We search 10 crystals that contain titanium for one with a formation energy of −0.675 eV/atom, give or take 0.090 eV/atom, running HSE06 in the unnamed plane-wave code for one candidate at a time.

Below, the table gives each candidate with its volume per atom from earlier calculations.

| candidate | structure | volume per atom (Å³) |
|---|---|---|
| Ti2Pd3WGe3 | Amm2 | 15.26 |
| TiAu8 | I4/mmm | 17.39 |
| Ti3Ru | Cmcm | 15.55 |
| Ti2Al5Ag | Amm2 | 15.94 |
| SrCaTiPtO6 | I-4 | 11.64 |
| CaTiO3 | R-3 | 12.06 |
| Ti3Ru2W | P4/mmm | 14.78 |
| TiMoSiC3 | P3m1 | 11.92 |
| ZrTi2C3 | Immm | 11.00 |
| Ti2Nb4C3 | P-3m1 | 13.55 |

Among crystals that contain titanium, a larger volume per atom mostly goes with a higher formation energy, according to earlier results. The search uses this to pick candidates.

First candidate: Ti2Pd3WGe3. Its formation energy comes out at −0.513 eV/atom. Too high. We pick Ti3Ru2W with a smaller volume per atom of 14.78 Å³ and obtain −0.626 eV/atom. That matches −0.675 eV/atom, and the search ends with this crystal after two runs.